**Controlling the volume per atom of LiZnSb (P6_3mc) with the pressure**

The question is at which pressure the volume per atom of LiZnSb (P6_3mc) reaches 20.01 Å³, within 0.10 Å³. I answered it with MACE-MPA-0 calculations in MACE 0.3.16. We can run the calculations at 0, 1.5, 3 and 6 GPa and at no other setting.

Starting at 0 GPa, the result is 20.65 Å³.
So far the value is too high. The next setting follows from the fact that pressure lowers the volume per atom, which points to 3 GPa. Its result is 19.54 Å³.
Linearly, the last two runs point to about 1.7 GPa. The nearest setting is 1.5 GPa, and the calculation there gives 20.05 Å³.
That is within the tolerance, so the search stops here.